# The mean nearest-neighbour distance of ZrHfW2Mo2 (Imm2) as a function of pressure: work so far

The question for ZrHfW2Mo2 (Imm2) is at which pressure its mean nearest-neighbour distance reaches 2.798 Å, within 0.002 Å. We answer it with PBEsol calculations in VASP 6.6.1. We can run the calculation at 0, 3, 6 and 9 GPa, but not at settings between these values.

At 0 GPa, the starting point, the result is 2.812 Å. Our current value was too high. Physics helps here: pressure usually brings the atoms closer together. That fixes the side of the next setting, 6 GPa, and the run there gave 2.787 Å. Drawing a straight line through the last two results puts the target at roughly 3.4 GPa. The next run was therefore at 3 GPa, the nearest available setting, and gives 2.799 Å. That meets the target of 2.798 Å within the tolerance, which ends the search after three runs.